This search varies the thickness of a film with (11-20) faces for MgZnO2 (P3m1). The target is a minimum direct gap of 2.254 eV, give or take 0.009 eV. The calculations use PBEsol in VASP. Runs are possible only at 4.9, 6.5, 8.2 and 9.8 Å.

First run: at 9.8 Å, the value is 2.062 eV. The first run sat at the edge of the available settings. Its value came out too low. All remaining candidates lie on one side, and 6.5 Å is next. It yields 2.219 eV. The last step went the right way but not far enough. The next run goes further, to 4.9 Å. It gives 2.250 eV. This falls within the tolerance of the target value, 2.254 eV. The search ends after three runs.